Among 10 crystals that contain platinum, we seek one whose maximum atomic spin moment is 0.723 μB within 0.100 μB, calculating candidates one by one with WC in Quantum ESPRESSO 7.5. All structures were first relaxed with PBE and then used for these calculations. The following table collects the density of states near the Fermi level of each candidate from earlier calculations.

\begin{tabular}{lrr}
\hline
candidate & structure & DOS within 0.2 eV of the Fermi level (states/eV per atom) \\
\hline
MnFePt6 & P4/mmm & 0.81 \\
FePt & P4/mmm & 0.68 \\
FeNi2Pt & P4mm & 1.20 \\
Ni3Pt & Cu3Au type & 1.62 \\
Ni2PdPt & P4mm & 1.46 \\
MnFeNi3Pt3 & P4mm & 0.72 \\
NiPt & P4/mmm & 1.50 \\
Co2Cu4PdPt & P4mm & 0.75 \\
Fe3Pt & Cu3Au type & 1.10 \\
MnFe2Pt & P3m1 & 1.26 \\
\hline
\end{tabular}

Within crystals that contain platinum, those with a higher density of states near the Fermi level have mostly shown a smaller maximum atomic spin moment in earlier results, and the selection follows this rule.

1. The search opens with Fe3Pt, at 2.783 μB.
2. Since the result exceeds the target, the next choice is Ni3Pt, whose density of states near the Fermi level of 1.62 states/eV per atom is higher. It yields 0.775 μB.

This crystal is the one sought, which ends the search after two runs.